## Screening crystals that contain aluminium for a specified formation energy

Which of 13 crystals that contain aluminium has a formation energy of -0.401 eV/atom, within 0.040 eV/atom? The formation energy is calculated with PBEsol in VASP, one candidate at a time. The volume per atom of each candidate, known from earlier calculations, is listed below.

| candidate | structure | volume per atom (Å³) |
|---|---|---|
| Al5Ag2IrRu | Pmm2 | 18.0 |
| Nb2Al | P6_3/mmc | 16.8 |
| Zr2AlRh4Sb | R-3m | 16.2 |
| Al2B4Sb2As3P | Cm | 17.8 |
| Y3Al5N8 | Cm | 12.9 |
| AlBSbAs | Pmm2 | 20.6 |
| AlGaAsP | I2_12_12_1 | 21.5 |
| AlIn2As3 | Cmc2_1 | 26.2 |
| Mn2Al2SiGe | P4mm | 14.0 |
| Al4In3As6N | R3m | 23.2 |
| Al3NiAg3 | Cm | 14.9 |
| Hf3Al2W3C4 | P3m1 | 13.4 |
| Al2InN3 | I4/mmm | 10.0 |

Among crystals that contain aluminium, those with a larger volume per atom have mostly had a higher formation energy in earlier results, and the search uses this. The first candidate is AlBSbAs, with a formation energy of 0.190 eV/atom. Too high. Next is a crystal with a smaller volume per atom: Mn2Al2SiGe, at 14.0 Å³. It gives -0.294 eV/atom. The last two results, joined by a straight line, suggest a volume per atom of about 12.5 Å³. The nearest candidate still available is Y3Al5N8 at 12.9 Å³. It gives -1.383 eV/atom. Drawing a straight line through the two most recent results points to a volume per atom of roughly 13.9 Å³. Among the candidates left, Hf3Al2W3C4 lies closest, at 13.4 Å³, and its calculation returned -0.378 eV/atom. This is within the tolerance, and the search stops at this crystal after four runs.